The goal is a crystal with a mean nearest-neighbour distance of 2.689 Å, within 0.030 Å. The candidates are 10 crystals that contain gallium. We compute them one after another with PBEsol in VASP 6.6.1. The following table gives the known mean atomic mass for all candidates.

```
candidate            mean atomic mass (u)
GaInTeSe (Ima2)                        98
Na2AlGaO4 (P-3m1)                      26
GaAgTe2 (R3m)                         108
AlGa2As3 (Cm)                          65
Cs2GaAgCl6 (P4/mmm)                    66
LiGa2Co (Heusler)                      51
GaTlCu2S4 (I-42m)                      66
GaInN2 (R3m)                           53
GaIn3Hg2Se8 (C2)                      103
AlGaInSb3 (Pmm2)                       96
```

Previous results on crystals that contain gallium indicate that the mean nearest-neighbour distance is mostly larger where the mean atomic mass is higher. The search relies on this trend.

We compute Na2AlGaO4 first and obtain 2.010 Å. The result is too low. We therefore pick a crystal with a higher mean atomic mass: AlGaInSb3, at 96 u. It gives 2.692 Å. The search is complete after two runs, as this crystal meets the target within the tolerance.